We look for the share of Sr replaced by Ca at which SrSe (rock salt) has a Young's modulus of 85.1 GPa, within 0.7 GPa, using PBEsol calculations in VASP. Calculations are available only at the following settings: 0, 25, 75 and 100 %.

A first calculation at 0 % yields 72.2 GPa.

The opening run took the outermost setting and fell short of the target. This leaves a single direction open. Moving to 25 % gives 74.7 GPa.

The last step did not go far enough. At 75 % the result is 80.8 GPa.

The direction was right, the step too small. A run at 100 %, further on, gives 85.2 GPa.

The result is close enough to the target of 85.1 GPa, and the search stops here.